Using MACE with MACE-MPA-0, a series of runs is made to locate the biaxial strain in the (010) plane at which the density of HfZn2SnO6 (P2_1/c) matches 7.778 g/cm³ to within 0.030 g/cm³. Only the settings -3, -1.5, 0, +1.5 and +3 % are available for these runs.

At 0 %, the starting point, the result is 7.564 g/cm³.
It is known that stretching a crystal usually lowers its density. With the present value too low, the search therefore moves to −3 %, which returns 7.849 g/cm³.
The target therefore lies between the results at −3 % and 0 %, so the next run is at −1.5 %, between the two. It gives 7.704 g/cm³.
Between the adjacent settings −3 % and −1.5 % the result crosses 7.778 g/cm³, but neither result is within tolerance, so no available setting qualifies. The closest is −3 % (7.849 g/cm³). Interpolating linearly between them gives an estimate of about −2.3 %.